Searching crystals that contain lead for a target bulk modulus

The task is to find which of 9 crystals that contain lead has a bulk modulus of 100.06 GPa, within 4.00 GPa. The bulk modulus is calculated for one candidate at a time, with SevenNet-l3i5 in SevenNet 0.13.0. Earlier calculations give the formation energy of each candidate. The table lists them.

| candidate | structure | formation energy (eV/atom) |
|---|---|---|
| Ge7Pb | Pmm2 | 0.08 |
| HfPbO2F2 | R3m | -2.84 |
| Pb2SbAs3O12 | P312 | -1.30 |
| SrZrHfPbO6 | Pm | -2.89 |
| Al2SnPbO6 | P-3m1 | -1.94 |
| CsPbBrCl2 | P4/mmm | -1.51 |
| NbGaPb2O6 | P4/mmm | -1.79 |
| MgBePb2As4 | I-4 | -0.09 |
| Li4Cd2SnPb | R-3m | -0.31 |

The candidates are crystals that contain lead. For such crystals that contain lead, earlier results link a higher formation energy with a lower bulk modulus in most cases. The choice relies on this link.

The opening candidate is MgBePb2As4, with a result of 50.46 GPa. The result is below the target. So a crystal with a lower formation energy comes next: Pb2SbAs3O12, at -1.30 eV/atom. It yields 102.52 GPa. This is the crystal sought. The search is complete.